This section determines the biaxial strain in the (100) plane that brings the effective hole mass of Hf4Se7S (Cm) to 0.283 mₑ, to within 0.004 mₑ, using LAK as implemented in VASP. Structural relaxation was done separately, with PBE+D3(BJ), before the properties were calculated. Calculations are available only at the settings -2.4, -1.2, 0, +1.2 and +2.4 %.

The initial run is made at 0 % and gives 0.330 mₑ. This is too high. A single run does not show which way the setting should move, so a second run is made at -2.4 %. It gives 0.274 mₑ.

With the target between the values found at -2.4 % and 0 %, the next setting is -1.2 %, between these two. The result is 0.283 mₑ. The result falls within the tolerance, which ends the search after three runs.